The density of states near the Fermi level of crystals that contain cobalt: a search for a given value

This search aimed to find, among 11 crystals that contain cobalt, one whose density of states near the Fermi level came within 0.03 states/eV per atom of 0.58 states/eV per atom. Each candidate was calculated in turn with PBEsol using SIESTA. The structures used here had previously been relaxed with PBE. Each candidate's mean atomic mass was available in advance and is shown in the table below.

| candidate | structure | mean atomic mass (u) |
|---|---|---|
| NbAlCo2 | P4/mmm | 59 |
| Al2Ga2CoAu | R-3m | 75 |
| Mn5Co3Pt2 | P4/mmm | 84 |
| Fe4CoNi4Pt | Pm | 71 |
| TaCo6Mo | P4/mmm | 79 |
| Co3Ni2Pt2 | I4/mmm | 98 |
| CoNiPdRu | Pmmm | 81 |
| InCoAgSb | Pmn2_1 | 101 |
| Co2RhRu | Cm | 80 |
| Al2CoRu | P4/mmm | 53 |
| CoNiPd2O4 | C2/m | 49 |

For crystals that contain cobalt, a higher mean atomic mass had mostly coincided with a higher density of states near the Fermi level in earlier results, so candidates were selected with this in mind. Starting with CoNiPd2O4, the density of states near the Fermi level was found to be 0.51 states/eV per atom. This was too low, so a crystal with a higher mean atomic mass was tried next: Al2CoRu, with a mean atomic mass of 53 u. It gave 0.58 states/eV per atom. The search therefore ended with this crystal, which came within the tolerance of the target.